Which share of Se replaced by S brings the lattice parameter b of Sb2Se3 (Pnma) to 4.0118 Å, within 0.0080 Å? Calculations with MACE-MPA-0+D3(BJ), done in MACE, settle this. Only the settings 0, 33.3, 66.7, 91.7 and 100 % can be computed.

First run at 33.3 %. Result: 3.9780 Å.

Too low. With one run, the way to go is unclear. The second run, at 91.7 %, gives 3.8547 Å.

This moved away from the target. Going the other way, to 0 %, gives 4.0148 Å.

The target 4.0118 Å is met within the tolerance. The search ends here.

An interpolation between runs gives about 2.71 % for exactly 4.0118 Å.